At which pressure does the volume per atom of Ba2TaBiO6 (R-3) reach 14.923 Å³, within 0.060 Å³? This is answered here by calculations with PBEsol in VASP 6.6.1. For reference, the available settings are 0, 3, 6, 9 and 12 GPa, and no others.

At 0 GPa, the first calculation yields 15.543 Å³. It is known that pressure lowers the volume per atom. With the current value too high, the next setting to try is 3 GPa, which yields 15.214 Å³. From the last two runs, a linear estimate gives roughly 5.7 GPa. The next run is at 6 GPa, the nearest available setting, with a result of 14.918 Å³. This falls within the tolerance, so the search is complete.